Finding the pressure at which H3C4S3N (P2_1/c) reaches a set minimum direct gap

Using LDA in GPAW 26.7.0 with local orbitals, I search for the pressure that gives H3C4S3N (P2_1/c) a minimum direct gap of 0.71 eV, with a tolerance of 0.01 eV. The geometries come from a prior relaxation carried out with HSE06+D3. The available settings are 0, 0.5, 1 and 2 GPa. I cannot run the calculation at any other value.

The run at 2 GPa comes first and gives 0.54 eV. Because the first run, at the end of the range, gave a value that was too low, I could only move in one direction. I chose 1 GPa and obtained 0.65 eV. The straight line through the last two results crosses the target at about 0.45 GPa. At the nearest setting, 0.5 GPa, I get 0.71 eV. That is within the tolerance, so the search stops here.